Adjusting pressure to reach a target maximum zone-centre phonon frequency without LO shift in SnSiO4 (P2_1/c)

At which pressure does the maximum zone-centre phonon frequency without LO shift of SnSiO4 (P2_1/c) come to 829.07 cm⁻¹, to within 2.00 cm⁻¹? This question is addressed through PBEsol calculations carried out in VASP 6.6.1. Only the settings 0, 2, 4 and 8 GPa are open to calculation in the present work.

The initial run was made at 0 GPa and produced 819.41 cm⁻¹. The starting setting was the most extreme one available. Its value fell short of the target. Settings on the far side do not exist, so the search moved the other way. With 4 GPa, the value is 839.63 cm⁻¹.

A linear estimate from the last two results places the target at about 1.9 GPa. The run was made at 2 GPa, the closest setting available, and yielded 829.62 cm⁻¹. The search is therefore complete, having required three runs in total.